In this example we search 12 crystals that contain gallium for a minimum direct gap of 3.3 eV, allowing 0.1 eV, and we calculate the minimum direct gap of one candidate at a time with LDA in SIESTA 5.4.2.

The table below gives the mean nearest-neighbour distance of every candidate, taken from earlier calculations.

<table>
<tr><th>candidate</th><th>mean nearest-neighbour distance (Å)</th></tr>
<tr><td>GaIn3TeSe3 (Cm)</td><td>2.6076</td></tr>
<tr><td>Ga4SbP3 (Amm2)</td><td>2.3803</td></tr>
<tr><td>YGa2N3 (I-4m2)</td><td>2.0114</td></tr>
<tr><td>GaInO3 (R32)</td><td>2.0194</td></tr>
<tr><td>Ga5InN6 (Cm)</td><td>1.9450</td></tr>
<tr><td>Ga2InN3 (I-4m2)</td><td>1.9804</td></tr>
<tr><td>AlGa5As2P4 (Cm)</td><td>2.3618</td></tr>
<tr><td>AgGaS2 (I-42d)</td><td>2.3338</td></tr>
<tr><td>AlGa4P4N (R3m)</td><td>2.2182</td></tr>
<tr><td>LiGaO2 (Pna2_1)</td><td>1.8667</td></tr>
<tr><td>GaAg2BiO4 (P-3m1)</td><td>2.0801</td></tr>
<tr><td>Ga4TeSe3 (P6_3mc)</td><td>2.4637</td></tr>
</table>

Among crystals that contain gallium, a larger mean nearest-neighbour distance has mostly gone together with a smaller minimum direct gap in earlier results. We use this trend to decide which candidate to try next.

1. For the first candidate, YGa2N3, the minimum direct gap comes to 1.8 eV.
2. To raise the result, a candidate with a smaller mean nearest-neighbour distance is selected: LiGaO2 (1.8667 Å), giving 3.3 eV.

With this result inside the tolerance, we have found the crystal we were looking for.